Screening crystals of space group Cm that contain arsenic by their effective hole mass

Here 11 crystals of space group Cm that contain arsenic are checked one at a time for an effective hole mass of 0.163 mₑ, to within 0.009 mₑ, using r2SCAN in VASP 6.6.1. For reference, the table below gives the band gap of the candidates, taken from earlier calculations.

| candidate | band gap (eV) |
|---|---|
| Ga5In2As7 | 0.511 |
| B3AsP2 | 1.252 |
| Al2InAsP2 | 1.836 |
| GaIn4BAs3P3 | 0.560 |
| Al3Ga2InAs2P4 | 1.797 |
| Al2Ga3InAs6 | 0.987 |
| AlGa2InSbAs3 | 0.400 |
| Ga5SbAs3P | 0.768 |
| Tl3AsSeS2 | 1.271 |
| B3SbAsP | 0.816 |
| Al5Ga3Sb2As6 | 1.087 |

The choice is guided by earlier results for crystals of space group Cm that contain arsenic. There, crystals with a larger band gap mostly had a larger effective hole mass.

We start with B3AsP2 and get 0.322 mₑ.

That is too high, so next is a crystal with a smaller band gap. This is Ga5SbAs3P, at 0.768 eV, and it gives 0.123 mₑ.

By a linear estimate, the target needs a band gap of about 0.865 eV. Among the remaining crystals, B3SbAsP is closest at 0.816 eV. Its result is 0.240 mₑ.

The window for the band gap is 0.768 eV to 0.816 eV, based on the results so far and the rule guiding the search. Checked against the untried candidates, it comes up empty. The nearest value we found was 0.123 mₑ, for Ga5SbAs3P. The search ends without a match.